At which share of O replaced by N does the lattice parameter b of MgZn7O8 (Amm2) come to 13.1011 Å, within 0.0020 Å? Calculations with CHGNet 0.3.0 in the chgnet package are used to answer this. Calculations are available only at the following settings: 0, 4.17, 6.25 and 12.5 %.

A first calculation at 6.25 % gives 13.1063 Å. This is too high, and one run does not show which way to move, so a second run is made at 4.17 %. It gives 13.1016 Å. This meets the target: at 4.17 % the value is 13.1016 Å.